# Matching a required substitution energy within a set of cadmium-doped crystals

A substitution energy of 1.869 eV, with a tolerance of 0.200 eV, is to be found among 13 cadmium-doped crystals. Each candidate is calculated separately with PBE in VASP.

For each candidate, distance to the site's neighbours is already known from earlier calculations and is listed here:

| candidate | crystal structure | defect | mean distance to neighbours (Å) |
|---|---|---|---|
| Mg2Mn2N | Cmmm | Cd-doped, cell of 30 atoms | 2.9880 |
| Na3WN3 | Cc | Cd-doped, cell of 28 atoms | 2.3588 |
| TiTaNbAl9 | Fmm2 | Cd-doped, cell of 36 atoms | 2.8791 |
| ScAl2InO6 | R3 | Cd-doped, cell of 40 atoms | 2.2368 |
| GaP | R3m | Cd-doped, +1.6% biaxial strain in the (111) plane, cell of 32 atoms | 2.5356 |
| AlGa3In2N6 | P3m1 | Cd-doped, cell of 48 atoms | 2.2269 |
| Li2NbCo3O8 | R-3m | Cd-doped, cell of 28 atoms | 2.2683 |
| ScGaIn2O6 | R3 | Cd-doped, cell of 40 atoms | 2.2775 |
| Mg2CuAgSb2 | R3m | Cd-doped, cell of 24 atoms | 2.9402 |
| AlGa2PN2 | Cm | Cd-doped, cell of 24 atoms | 2.3310 |
| Al3InO6 | R3 | Cd-doped, cell of 40 atoms | 2.2665 |
| AlFe3 | Fm-3m | Cd-doped, cell of 32 atoms | 2.5778 |
| GaInSeS | – | Cd-doped, sheet, cell of 36 atoms | 2.5811 |

Among cadmium-doped crystals, substitution energy mostly falls as distance to the site's neighbours rises according to earlier results. This trend was used to pick the next candidate.

1. Starting with Cd-doped ScGaIn2O6, a value of 3.573 eV is found.
2. The value is too high. A candidate with a larger distance to the site's neighbours, Cd-doped GaP at 2.5356 Å, was calculated next and yields 1.366 eV.
3. The value is too low. A candidate with a smaller distance to the site's neighbours, Cd-doped Na3WN3 at 2.3588 Å, was calculated next and yields 1.775 eV.

The search therefore stops here, since this is the crystal that was sought.